Which pressure gives CsPb2Cl5 (I4/mcm) a volume per atom of 28.2 Å³? The tolerance is 0.2 Å³. Runs with SevenNet-0+D3(BJ) in SevenNet settle this. Each run must use one of the settings 0, 1, 2 and 3 GPa.

Run one is at 0 GPa. It gives 30.5 Å³.

The value so far is too high. It is known that pressure lowers the volume per atom. The next setting is chosen on the side this points to. That setting is 1 GPa. It gives 28.9 Å³.

The direction was right, the step too short. A run at 2 GPa goes further. The result is 27.7 Å³.

The settings 1 GPa and 2 GPa are neighbours among those available. The target of 28.2 Å³ lies between their results. Neither result is within the tolerance. The closer of the two is 2 GPa, with 27.7 Å³. A straight line between the two results reaches the target at about 1.6 GPa.